Goal: a minimum direct gap of 2.6 eV, within 0.1 eV, among 8 crystals that contain selenium. Candidates are run singly with BEEF-vdW in VASP 6.6.1. Crystal structures were relaxed beforehand with HSE06. Candidates and their mean atomic mass, known beforehand:

| candidate | structure | mean atomic mass (u) |
|---|---|---|
| Pb2TeSe | C2/m | 155 |
| Ba2HfSe4 | I4/mmm | 110 |
| SrAlGaSe4 | P4/nbm | 71 |
| Pb6Te3SeS2 | Pmmm | 147 |
| SnPb4TeSe4 | R3m | 139 |
| Zn4CdTe4Se | Imm2 | 96 |
| Sr5TeSe4 | I4/m | 88 |
| Mg2Cd3Te3Se2 | Cm | 93 |

In earlier results for crystals that contain selenium, the mean atomic mass and the minimum direct gap mostly move in opposite directions. A candidate with a higher mean atomic mass is therefore expected to have a smaller minimum direct gap.

First run: Pb2TeSe, giving 0.7 eV.

Sr5TeSe4 follows, chosen for its lower mean atomic mass of 88 u. Result: 2.6 eV.

That meets the target within the tolerance. This crystal is the one sought, and the search ends here.